**Searching films with (110) faces for a target electron affinity**

Which of 14 films with (110) faces has an electron affinity of 3.2 eV, within 0.1 eV? The electron affinity is calculated with revTPSS in VASP, one candidate at a time. The crystal structures had been relaxed with PBEsol before these calculations.

Previous calculations supply the band gap for all candidates. They are collected in the following table.

| candidate | crystal structure | film | band gap (eV) |
|---|---|---|---|
| CsCl(110) | CsCl type | 8.6 Å | 4.66 |
| InAlN2(110) | P4/mmm | 8.8 Å | 0.55 |
| InAgS2(110) | I-42d | 8.2 Å | 1.36 |
| BaCdTe2(110) | – | 10 Å, Cd at the surface | 0.48 |
| SiGeO4(110) | C222_1 | 5.0 Å | 4.55 |
| LaSO(110) | Cmce | 5.4 Å | 2.35 |
| Zn2SeS(110) | – | 8 Å, S at the surface | 2.17 |
| TiSnS4(110) | Imma | 7.5 Å | 0.71 |
| HgTe(110) | – | 12 Å, Te at the surface | 0.52 |
| Zn5Se3O2(110) | – | 10 Å, O at the surface | 0.60 |
| ZnSe(110) | – | 8 Å, Se at the surface | 2.17 |
| Si(110) | diamond | 9.6 Å, H-capped | 1.03 |
| BaSrTe2(110) | – | 10 Å, Sr at the surface | 1.69 |
| SiGe(110) | zinc blende | 5.9 Å, H-capped | 1.52 |

For films with (110) faces, earlier results link band gap and electron affinity: where the band gap is larger, the electron affinity is mostly smaller. This trend guides the choice.

The calculation for BaSrTe2(110), the first candidate, gives 2.7 eV. This is too low, so the next candidate has a smaller band gap: Si(110), at 1.03 eV. It gives 3.7 eV. The linear estimate from the last two results places the target near a band gap of 1.36 eV. The closest candidate left is InAgS2(110) (1.36 eV), which yields 4.5 eV. For InAgS2(110), the result lies further from the target than before. This shows that the band gap does not determine everything. To lower the result, a crystal with a larger band gap is required, and SiGe(110), with 1.52 eV, is selected. It gives 3.3 eV. Its value matches the target of 3.2 eV within the tolerance, so this is the crystal we were looking for.